Finding the pressure that gives Al2Ru (Fddd) its target linear thermal expansion coefficient at 300 K

The question for Al2Ru (Fddd) is at which pressure its linear thermal expansion coefficient at 300 K reaches 7.40 ×10⁻⁶/K, within 0.08 ×10⁻⁶/K. We answer it with PBEsol calculations in VASP 6.6.1. The choice is restricted to the settings we can actually run, which are 0, 2, 4 and 8 GPa.

At 0 GPa, the first result is 8.05 ×10⁻⁶/K.

Run one was already at the end of the range, and the value was too high. That leaves one direction to go, so the next run used 4 GPa. Result: 7.22 ×10⁻⁶/K.

Since 0 GPa and 4 GPa bracket the target, we try 2 GPa, which sits between them, and get 7.62 ×10⁻⁶/K.

Between 2 GPa and 4 GPa the result crosses 7.40 ×10⁻⁶/K, but there is no setting in between, and neither end is close enough. We report 4 GPa, which gives 7.22 ×10⁻⁶/K. A linear estimate places the target near 3.1 GPa.